## Dependence of the minimum optical phonon frequency of NiB (Cmcm) on biaxial strain in the (001) plane

The aim is to find the biaxial strain in the (001) plane at which the minimum optical phonon frequency of NiB (Cmcm) reaches 195.82 cm⁻¹, within 0.60 cm⁻¹. Calculations with PBEsol in the unnamed code are used to answer this. Runs can be carried out at 0, +1, +2 and +3 %, and at no other settings.

Starting at 0 %, the calculation returns 207.79 cm⁻¹. Because the opening run at the extreme end of the range already produced a value above the target, the search could move in one direction only. At +1 % the result was 204.47 cm⁻¹.

Drawing a straight line through the two most recent results puts the target near +3.6 %. The closest setting that can be used, +3 %, yields 196.19 cm⁻¹. This lies within the tolerance, and the search ends.